### Looking through crystals that contain nickel for the right formation energy

This example shows how to search 9 crystals that contain nickel for a formation energy of −0.124 eV/atom, to within 0.020 eV/atom, by calculating the formation energy of one candidate at a time with PW91 in VASP 6.6.1.

The table below lists the mean atomic mass of each candidate, which is already known.

```json
[
  {"candidate": "NiPtAs4", "structure": "P2_1/c", "mean atomic mass (u)": 92.2},
  {"candidate": "NiMo", "structure": "R-3m", "mean atomic mass (u)": 77.3},
  {"candidate": "Al6CoNi2", "structure": "I4/mmm", "mean atomic mass (u)": 37.6},
  {"candidate": "Ni2As", "structure": "P-62m", "mean atomic mass (u)": 64.1},
  {"candidate": "CoNi2Si6", "structure": "Immm", "mean atomic mass (u)": 38.3},
  {"candidate": "NiAs2", "structure": "Pa-3", "mean atomic mass (u)": 69.5},
  {"candidate": "NiPd", "structure": "R-3m", "mean atomic mass (u)": 82.6},
  {"candidate": "BeNiCu2", "structure": "P4/mmm", "mean atomic mass (u)": 48.7},
  {"candidate": "NiCu2Hg", "structure": "P4/mmm", "mean atomic mass (u)": 96.6}
]
```

A helpful pattern from earlier results on crystals that contain nickel is that a higher mean atomic mass usually comes with a higher formation energy. We follow it when choosing.

The first candidate is NiMo. Its formation energy comes out as 0.184 eV/atom. The result is above the target, so the next candidate should have a lower mean atomic mass. We choose BeNiCu2, with 48.7 u, and get −0.099 eV/atom. Too high. Following the rule of thumb, we move to a lower mean atomic mass and try CoNi2Si6 (38.3 u), which gives −0.401 eV/atom. Here the search finishes, and it has not turned up the crystal we wanted. Based on our results and on the rule used to choose candidates, a mean atomic mass between 38.3 u and 48.7 u would be expected, but none of the candidates still untried has one. Of everything we computed, BeNiCu2's value of −0.099 eV/atom was the closest.